## Among crystals of space group R-3m, one crystal with the wanted mean nearest-neighbour distance

The task is to find, among 12 crystals of space group R-3m, one whose mean nearest-neighbour distance equals 2.25 Å to within 0.04 Å. Candidates are calculated one after another with r2SCAN, using VASP.

The mean atomic mass is already known for each candidate and is listed in the following table.

| candidate | mean atomic mass (u) |
|---|---|
| GaAlSb2 | 85.1 |
| La4HfTi3O14 | 50.1 |
| YSc2InN4 | 43.7 |
| Al2AsCNO | 28.5 |
| Cu2AgSn | 88.4 |
| ZrMoN2 | 53.8 |
| SrHgO2 | 80.1 |
| PdPt | 150.8 |
| Ba2PCl | 85.3 |
| GeC | 42.3 |
| HgPbO2 | 109.9 |
| HgPb2B2O6 | 66.6 |

Previous results for crystals of space group R-3m reveal that the mean atomic mass and the mean nearest-neighbour distance tend to rise together, those with a higher mean atomic mass mostly having a larger mean nearest-neighbour distance. This helps to narrow the search.

Calculated first, Cu2AgSn has a mean nearest-neighbour distance of 2.67 Å. The result exceeds the target, and the search turns to a lower mean atomic mass. The choice is ZrMoN2, at 53.8 u, which yields 2.23 Å. This crystal is therefore the one sought, and the search ends here.